The question is which strain along [100] under uniaxial stress brings the volume per atom of LuScTa2O8 (Cm) to 14.409 Å³, within 0.009 Å³. Runs with PW91 in SIESTA are used to find it. The available runs cover the settings -3, -2, -1 and 0 %. No other setting can be run.

The initial setting is 0 %. It gives 14.530 Å³. It is known that stretching a crystal usually gives it more volume. With the current value too high, this fixes the side on which the next setting lies. The run at −1 % gave 14.471 Å³. Drawing a straight line through the last two points places the target near −2.1 %. At −2 %, the nearest setting, the result is 14.412 Å³. With this result, the target of 14.409 Å³ is met within the tolerance. The search is complete.